**Tuning the lattice parameter b of Al2Ga2GeO8 (C2/m) by pressure**

This page records a search for the pressure that brings the lattice parameter b of Al2Ga2GeO8 (C2/m) to 2.943 Å (tolerance 0.001 Å), using PET-OMAD-S as implemented in UPET. Results can be obtained at 0, 1.5, 3 and 6 GPa, but not at intermediate or further settings.

At 6 GPa, the initial calculation yields 2.932 Å. The result up to this point is too low. Given that pressure usually shortens the lattice parameters, the setting 1.5 GPa is taken next, and it gives 2.949 Å. According to a straight line through the last two values, the target should be met at roughly 3.1 GPa. The run at 3 GPa, the nearest setting available, gives 2.944 Å. As this lies within the tolerance around the target value, 2.943 Å, the search stops here after three runs.